# Which value of the isotropic strain gives Ti (hcp) the required volume per atom

In this exercise we ask at which isotropic strain the volume per atom of Ti (hcp) reaches 18.65 Å³, within 0.20 Å³. We answer it with r2SCAN calculations in the unnamed code. Only the settings -4.1, -1.02, 0, +2.37, +4.31 and +4.84 % are open to us, so we work with these.

As a starting point we take 0 %, which gives 17.30 Å³. So far the result is too low. Here it helps that a stretched lattice has more volume per atom. Following that, we move to +4.84 %, which gives 19.94 Å³.

Drawing a straight line through the last two points, we expect the target near +2.47 %. We run the closest setting, +2.37 %, and get 18.56 Å³. We are within the tolerance now, and the search stops.

The table below lists every run described above, in the order in which it was made.

| strain (%) | volume per atom (Å³) |
|---|---|
| 0 | 17.30 |
| 4.84 | 19.94 |
| 2.37 | 18.56 |